Which of 11 crystals of three elements has a minimum direct gap of 1.2 eV, within 0.1 eV? I calculate the minimum direct gap one candidate at a time with r2SCAN+rVV10 in VASP 6.6.1. The crystal structures were relaxed beforehand with rev-vdW-DF2. The mean atomic mass is already known for each candidate, as listed below.

| candidate | mean atomic mass (u) |
|---|---|
| HfPtS4 (P2/m) | 84 |
| Sc2SnTe4 (R-3m) | 103 |
| GeBi4Te7 (P-3m1) | 150 |
| GeSnO2 (P4mm) | 56 |
| Ga2Ge2O5 (P-3m1) | 41 |
| BaSnO2 (P4mm) | 72 |
| AlBN2 (Cmm2) | 16 |
| ScBN2 (P3m1) | 21 |
| AlB5P6 (Pm) | 22 |
| In2Ge2O5 (P-3m1) | 51 |
| GeSb2S4 (R3m) | 63 |

I rely on a trend from earlier results for crystals of three elements: those whose mean atomic mass is higher mostly have a minimum direct gap that is smaller. Starting with AlBN2, I obtain 2.9 eV. That is too high, so I turn to a crystal with a higher mean atomic mass: HfPtS4, at 84 u. It gives 1.1 eV. This is the crystal I was looking for, so the search ends here.